**Screening crystals that contain tellurium for a target effective hole mass**

Which of 10 crystals that contain tellurium has an effective hole mass of 0.39 mₑ, within 0.01 mₑ? I calculate the effective hole mass candidate by candidate with LAK in VASP 6.6.1. All structures used here had first been relaxed with PBEsol. For each candidate the band gap is available from earlier calculations and is listed here.

```
candidate    structure  band gap (eV)
Mg3CdTe4            Cm          2.610
MgZn3TeS3         P3m1          1.129
Cd5HgTeSe5        P3m1          0.314
Zn6TeS5           P3m1          1.000
Ge4PbTe3Se2         Cm          0.454
MgPb4TeSe4         R3m          0.966
Mg3HgTe3S         Pmm2          1.781
Rb2TeBr3Cl3        R3m          2.450
Pb5Te2Se2S         R3m          0.987
Cd4Hg3Te6Se         Cm          0.471
```

Earlier results for crystals that contain tellurium show that those with a larger band gap mostly have a larger effective hole mass. I use this to guide the choice of the next candidate.

1. I start with Pb5Te2Se2S. Its effective hole mass comes out as 0.14 mₑ.
2. The last value is too low. I continue with Mg3HgTe3S, whose band gap of 1.781 eV is larger, and get 0.46 mₑ.
3. Too high. The next candidate has a smaller band gap: MgZn3TeS3 (1.129 eV). The result is 0.34 mₑ.

I stopped the search after three runs. The results and the search rule point to a band gap between 1.129 eV and 1.781 eV for a crystal with a value near 0.39 mₑ, yet no candidate I have not yet computed lies in this interval. Of the crystals computed, MgZn3TeS3 came closest, with 0.34 mₑ.